Which of 13 crystals of space group P-62m has a density of 1.910 g/cm³, within 0.400 g/cm³? We calculate the density one candidate at a time with r2SCAN in VASP.

The mean atomic masses of all candidates are available beforehand and listed here:

```
candidate  mean atomic mass (u)
Rb5NaSe3                  76.36
K5NaSe3                   50.60
Ta3NbW2C6                 89.63
TaN                       97.48
CuRhAs                    80.46
CaAs                      57.50
K5AgTe3                   76.24
Zr6Ga2Ni                  82.83
K5CuS3                    39.47
Sc3TiO6                   27.87
LaInPt                   149.60
Cs5NaSe3                 102.72
CaAgGe                    73.53
```

Earlier results for crystals of space group P-62m point to a trend. A higher mean atomic mass mostly comes with a higher density, so we pick candidates accordingly. We start with CaAs. Its density comes out as 3.604 g/cm³. The value is above the target. A lower mean atomic mass is therefore sought, and K5NaSe3 (50.60 u) is calculated next, giving 2.309 g/cm³. This is the crystal we were looking for, so the search ends here.